### Searching over thickness of a film with (11-20) faces for a target ionisation energy in Ga4SbAsP2 (R3m)

I looked for the thickness of a film with (11-20) faces at which Ga4SbAsP2 (R3m) has an ionisation energy of 5.19 eV, allowing 0.02 eV either way, and used r2SCAN in the unnamed plane-wave code for every run. The available settings are 4.1, 6.1, 8.1 and 10.2 Å. No runs are possible between or beyond these values.

I began with a run at 6.1 Å and got 5.28 eV. The value is too high, and one run alone does not show the direction. A second run at 4.1 Å gave 5.52 eV. The last step went the wrong way, so I tried 8.1 Å, on the other side. It gave 5.19 eV. So 8.1 Å is the setting I was looking for: it gives 5.19 eV. The search ended after three runs.

The runs described above appear in the table below, earliest first.

| thickness (Å) | ionisation energy (eV) |
|---|---|
| 6.1 | 5.28 |
| 4.1 | 5.52 |
| 8.1 | 5.19 |